**Tuning of the lattice parameter c of TiTa2Nb2N5 (R3m) by pressure**

At which pressure does the lattice parameter c of TiTa2Nb2N5 (R3m) come to 37.61 Å, within 0.02 Å? This is answered by PET-OMAD-S calculations carried out in UPET 0.3.1. Only 0, 4, 8 and 12 GPa are supported as settings for new runs.

The first run, at 0 GPa, gives 37.94 Å.

It is known that pressure usually shortens the lattice parameters. With the current value too high, 8 GPa was therefore chosen next, and 37.72 Å was obtained.

A linear estimate from the last two runs puts the target near 12.0 GPa. At 12 GPa, the closest setting available, 37.60 Å is obtained.

This result lies within the tolerance of the target value, so no further runs were made.